At which biaxial strain in the (001) plane does CrFeB8 (P2/m) have a density of 4.31 g/cm³, to within 0.02 g/cm³? Calculations with PBEsol in GPAW are used to answer this. Runs are possible only at the following settings: -2.4, -1.2, 0, +1.2 and +2.4 %.

A first run at 0 % comes out at 4.50 g/cm³. At present the value is too high. Physics tells us that stretching a crystal usually lowers its density, so +1.2 % comes next. Its result is 4.41 g/cm³.

Using a straight line through the two latest results gives about +2.5 %, and the run at +2.4 %, the nearest setting, gives 4.32 g/cm³. This lies within the tolerance, so the search ends here.

In the table that follows, each run described so far is listed in the order in which it was made.

| strain (%) | density (g/cm³) |
|---|---|
| 0 | 4.50 |
| 1.2 | 4.41 |
| 2.4 | 4.32 |